The biaxial strain in the (11-20) plane giving SiC (P6_3mc) an electronic permittivity of 6.78 (within 0.01) is sought. Each run uses r2SCAN in the unnamed plane-wave code. Runs are available only at 0, +1, +2 and +3 %.

Run 1, at 0 %: 6.61. Result of the first run is below the target. That run already sat at the limit of the range, so the search can only move one way. +1 % gives 6.66. A line through the last two results gives about +3.4 %. Nearest setting is +3 %, result 6.78. The result is close enough to 6.78. Search ends.